The task is to pick out, from 13 crystals that contain zirconium, one that has an effective hole mass of 1.891 mₑ within 0.080 mₑ. We calculate the effective hole mass for a single candidate at a time with PBEsol, run in SIESTA. The geometry of each crystal was taken from a previous relaxation, which used PBE as its method. For each candidate we also know the band gap from previous calculations. These values are collected in the following table.

| candidate | band gap (eV) |
|---|---|
| CsLaZr2O6 (Amm2) | 2.974 |
| KZr2BiO6 (Amm2) | 3.200 |
| ZrSi7C8 (P3m1) | 0.757 |
| ZrSnPb2O6 (Pmm2) | 1.944 |
| Zr2SiSnO8 (I-4m2) | 3.312 |
| Zr6HfGeO16 (C2) | 3.970 |
| ZrGe3O8 (P-4m2) | 1.932 |
| ZrPt2SnS8 (C2/m) | 0.419 |
| ZrTi3O8 (P-4m2) | 2.023 |
| RbLaZrHfO6 (Amm2) | 3.072 |
| ZrSi3O8 (P-4m2) | 3.304 |
| SrLiLaZr3O9 (P3m1) | 3.218 |
| Zr3GeO8 (P-4m2) | 0.881 |

We can let earlier results guide the search. Among crystals that contain zirconium, those with a larger band gap have mostly also shown a larger effective hole mass.

To get started, we calculate ZrGe3O8 and obtain 2.946 mₑ. Since the result is too high, the next candidate should have a smaller band gap. ZrPt2SnS8, at 0.419 eV, gives 0.876 mₑ. From a linear estimate based on the last two results, the target lies at a band gap of about 1.161 eV. Among those left, Zr3GeO8 is nearest (0.881 eV) and gives 1.306 mₑ. At this point the search has come to an end without a match. Judging from the results so far and the rule that guided the search, the crystal we are looking for should have a band gap between 0.881 eV and 1.932 eV. However, none of the candidates we have not yet tried falls in that range, so there is nothing left to test. The closest result we obtained was that of Zr3GeO8, at 1.306 mₑ, after three runs in total.